We want to find the share of Si replaced by Sn at which the formation energy of Si3N4 (P6_3/m) reaches -0.24 eV/atom, within 0.08 eV/atom. To answer this, we run calculations with PET-MAD-S 1.6 in UPET. The calculations are possible at 0, 16.7, 66.7, 83.3 and 100 % and at no other setting.

At 0 %, our first run yields -1.31 eV/atom.

I start at one end of the range, and the result falls short. This leaves settings on one side only. With 66.7 %, the value becomes -0.21 eV/atom.

Since the value is within the tolerance, the search ends.

An interpolation between the runs gives about 64.9 % as the setting for exactly -0.24 eV/atom.